At which thickness of a film with (11-20) faces does the work function of ZrMoN2 (P-6m2) equal 3.585 eV, within 0.010 eV? Calculations with PBE in Quantum ESPRESSO 7.5 settle it. Settings are fixed in advance. They are 4.5, 6, 7.5 and 9 Å, and runs are possible at these only.

The opening run uses 4.5 Å. It yields 3.499 eV. No setting lies past the one used first. That first value was too low. The search can therefore move in one direction only. It moves to 7.5 Å, which gives 3.723 eV.

The target lies between the results at 4.5 Å and 7.5 Å. The next run is at 6 Å, between them. It gives 3.590 eV. This is within the tolerance. The search ends.